The aim of this search is to find the biaxial strain in the (001) plane at which the in-plane stress of VCuTeO (P4/nmm) reaches 0.8 GPa, within 0.2 GPa. The question is answered with PBEsol calculations in VASP 6.6.1. The calculations are possible at the settings -1, -0.5, +0.5 and +1 % and at no others.

At -0.5 %, the first run gives a value of -1.0 GPa. So far the value is too low. Since more stretching needs more tensile stress, the next setting should lie on the side that corrects this, and +0.5 % was chosen. It gave 0.9 GPa. This is close enough to the target to end the search, which took two runs in total. A closer estimate follows from interpolating between the runs, which gives about +0.447 % for exactly 0.8 GPa.